The target is a formation energy of −3.016 eV/atom, with a tolerance of 0.100 eV/atom, among 14 crystals that contain vanadium. Each candidate is calculated in turn with PBEsol in SIESTA.

From earlier calculations, the candidates have the following values of the mean nearest-neighbour distance.

```
candidate         mean nearest-neighbour distance (Å)
ZrV2C (Cmcm)                                    2.267
HfTi2VSi8 (Pm)                                  2.497
VCrP2 (Imm2)                                    2.333
NbV2In (Ama2)                                   2.603
VO2 (rutile)                                    1.906
TiV2MoN4 (P-3m1)                                2.077
HfV3O8 (Pmmm)                                   1.930
NbV2C (Cmcm)                                    2.235
Zr2VCN2 (Immm)                                  2.204
NbV3W2C3 (R3)                                   2.051
TiVO4 (Cmmm)                                    1.920
VPtTe4 (P-3m1)                                  2.708
YNb5VSn6 (Cmm2)                                 2.882
HfTi2VO8 (Pm)                                   1.838
```

Earlier results for crystals that contain vanadium show that those with a larger mean nearest-neighbour distance mostly have a higher formation energy. This guides the choice of candidates.

1. The search begins with HfTi2VSi8, which gives −0.589 eV/atom.
2. Too high. The search turns to HfTi2VO8, whose mean nearest-neighbour distance of 1.838 Å is smaller, and finds −3.042 eV/atom.

The search ends here, since this crystal meets the target of −3.016 eV/atom.